## Finding a crystal with a set minimum direct gap among crystals of space group P2_1

Task: among 11 crystals of space group P2_1, find one with a minimum direct gap of 3.36 eV ± 0.10 eV. Each candidate is calculated separately with r2SCAN in VASP. The calculations use structures relaxed previously with PBEsol. Already available for every candidate is its mean atomic mass:

```
candidate	mean atomic mass (u)
NbAlO4	30.65
FePdAs2Se2	78.34
AlGaInN3	42.26
ScNbO4	33.64
SiGeN2O	28.95
Ir2SbAsS2	107.54
Na5InSe2S2	45.18
Na5YSe2S2	42.59
HfSnS4	70.91
AlInBN3	32.44
YTaO4	55.64
```

Guide for the choice: in earlier results for crystals of space group P2_1, the minimum direct gap was mostly smaller where the mean atomic mass was higher.

1. Ir2SbAsS2 comes first and gives 1.83 eV.
2. The result is below the target. We move to a lower mean atomic mass and take HfSnS4 (70.91 u), which gives 1.15 eV.
3. Against the rule of thumb, the value for HfSnS4 is further from the target. The mean atomic mass is clearly not the whole story. Since that is too low, SiGeN2O, with a lower mean atomic mass of 28.95 u, is next. Result: 4.45 eV.
4. A straight line through the last two results puts the target at a mean atomic mass of about 42.81 u. Nearest among the rest is Na5YSe2S2 (42.59 u), which gives 3.35 eV.

This crystal matches the target value 3.36 eV, so the search stops after four runs.